Aim: among 10 crystals of space group I-4m2, find one with a maximum zone-centre phonon frequency without LO shift of 235.64 cm⁻¹, within 20.00 cm⁻¹. Candidates are calculated one by one with PET-MAD-S 1.6 in UPET. The table lists the volume per atom of each candidate, as known from earlier calculations.

```
candidate   volume per atom (Å³)
Nb4CN2                     12.25
W4SN                       13.81
RbMg2AsS                   30.42
ZrHfTi2N4                  10.81
GaSb2As2P                  28.17
VMoC                       11.87
ZnPb2Te3                   40.00
In2SnTe2S2                 27.87
InSi2SbO8                  10.70
In2AgBiSe2                 31.26
```

For crystals of space group I-4m2, earlier results suggest that the maximum zone-centre phonon frequency without LO shift is mostly lower where the volume per atom is larger, so the choice follows the volume per atom.

First up is ZnPb2Te3, at 164.91 cm⁻¹. Since the result falls short of the target, the next candidate is chosen with a smaller volume per atom. This is In2AgBiSe2, with a volume per atom of 31.26 Å³, and its calculation yields 191.97 cm⁻¹. Linear estimate: a volume per atom of about 17.16 Å³. Nearest remaining candidate W4SN (13.81 Å³), result 429.59 cm⁻¹. The linear estimate from the last two results is a volume per atom of about 28.05 Å³. The closest remaining candidate is GaSb2As2P, at 28.17 Å³: 230.89 cm⁻¹. This crystal is the one the search was looking for.